The aim of this search is to find the share of Ag replaced by Li at which the band gap of AgBr (rock salt) reaches 6.17 eV, within 0.20 eV. Each setting is checked by a calculation with HSE06@PBE in GPAW. These calculations start from structures relaxed in a preceding step with PBEsol. Runs are possible only at the following settings: 0, 25, 75 and 100 %.

The initial run is made at 0 % and returns 1.94 eV. With the starting setting at the edge of what is available and its result below the target, the search can only proceed in one direction. It moves to 75 %, where the calculation returns 2.51 eV.

Continuing in the same direction, which proved correct but insufficient, the run at 100 % yields 6.29 eV. The value is close enough to the target, and the workflow ends the search at this point.